Problem: among 8 crystals that contain nitrogen, find one with a band gap within 0.060 eV of 0.302 eV. Method: LDA, in Quantum ESPRESSO, calculating one candidate after another. The atomic positions and cell shapes come from an earlier relaxation with PBEsol. The mean atomic mass is already known for every candidate, as listed below.

| candidate | mean atomic mass (u) |
|---|---|
| AlGa2P2N (Cm) | 40 |
| NbN (WC type) | 53 |
| AlGa6InN8 (Cm) | 42 |
| TiNbCrN3 (P-3m1) | 39 |
| ScAlN2 (P4/mmm) | 25 |
| Al2InN3 (Cm) | 35 |
| TiCrWN3 (P-3m1) | 54 |
| Y2Sc2GaN5 (R3m) | 41 |

We can be guided by a trend seen before in crystals that contain nitrogen: those with a higher mean atomic mass mostly have a smaller band gap. We start with TiCrWN3. The calculation gives 0.000 eV. Too low. We therefore choose NbN, whose mean atomic mass is lower (53 u), and find 0.000 eV. The value falls short, which points to a crystal with a lower mean atomic mass. For Y2Sc2GaN5 (mean atomic mass 41 u) the calculation yields 0.296 eV. The result fits the target of 0.302 eV, so this is the crystal we wanted. In all, the search took three runs.